### FeB (Pnma): the biaxial strain in the (001) plane that gives a chosen volume per atom

Search over biaxial strain in the (001) plane for FeB (Pnma). Target volume per atom: 7.66 Å³ within 0.01 Å³. Each run is a PBEsol calculation in VASP. Calculations can be done for -1.6, -0.8, 0, +0.8 and +1.6 % and for no other settings.

The first run is at 0 %. It gives 7.73 Å³. Current value: too high. Since stretching a crystal usually gives it more volume, the search moves toward -1.6 %. The run at -1.6 % gives 7.59 Å³. Drawing a straight line through the two latest runs points to about -0.80 %. So the next run is at -0.8 %, which gives 7.66 Å³. The target was 7.66 Å³. This result is within the tolerance. No further runs are needed.

The table below gives every run described above, in order.

| strain (%) | volume per atom (Å³) |
|---|---|
| 0 | 7.73 |
| -1.6 | 7.59 |
| -0.8 | 7.66 |